Setting the longitudinal speed of sound of Al (fcc) by adjusting the share of Al replaced by Ag

Using MACE-MPA-0 in MACE 0.3.16, we look for the share of Al replaced by Ag that brings the longitudinal speed of sound of Al (fcc) to 3.542 km/s, within 0.050 km/s. Only the settings 0, 25, 50, 75 and 100 % are available for runs.

A first calculation at 25 % yields 4.454 km/s. That is too high, and a single run does not show which way to go, so a second run is made at 50 %. It gives 3.774 km/s. Since the last step fell short of the target while moving the right way, we continue to 75 %. The result is 3.708 km/s. That was a move in the right direction, though not far enough, so we go on to 100 %, which gives 3.437 km/s. Since 75 % and 100 % are next to each other among the settings and the target of 3.542 km/s lies between their results, there is nothing further to try. Neither is within the tolerance. The nearer result is 3.437 km/s, for 100 %, and a straight line between the two reaches the target at about 90 %.